Screening of crystals that contain nitrogen for a prescribed electronic permittivity

The question is which of 10 crystals that contain nitrogen has an electronic permittivity equal to 4.9 to within 0.1. Candidates are calculated one after another with PBEsol, using VASP. The candidates and their band gap, as obtained in earlier calculations:

```
candidate  structure  band gap (eV)
Sc3AlN4        P-43m          2.455
LiBeN         P2_1/c          2.595
Na2SbPN4         I-4          2.269
Y2InN3          Immm          1.190
ThCN            C2/m          1.328
B2PN           I-42d          2.205
Si2GeN4       spinel          3.150
AlGa2BN4        Amm2          2.468
GaAl3N4        P-43m          3.311
Al2GaN3         Immm          2.632
```

Among crystals that contain nitrogen, a larger band gap has mostly gone with a lower electronic permittivity in earlier results. The next candidate is chosen on this basis.

Candidate 1: Y2InN3. Calculated electronic permittivity: 9.3.

To lower the result, Si2GeN4 is chosen, whose band gap is larger (3.150 eV). Its value is 5.7.

Above target. Selecting a larger band gap: GaAl3N4, band gap 3.311 eV, result 4.9.

This crystal is the one sought, and the search ends.